The question here is what biaxial strain in the (100) plane brings the strain normal to the plane of CoNi2Cu6Pt3 (Pmm2) to -1.96 %, within 0.30 %. Runs with EAM in LAMMPS are used to find it. Within this data set, results can only be looked up at -2.4, -1.2, +1.2 and +2.4 %.

Starting at -1.2 %, the calculation gives 1.42 %. At this point the value is too high. The search continues on the side given by the fact that a crystal that is stretched in a plane usually gets thinner across it, which leads to +1.2 % and a result of -1.18 %. A straight line through the last two runs reaches the target at about +1.9 %. The nearest available setting is +2.4 %, which gives -2.17 %. The result is within the tolerance, so the search stops here.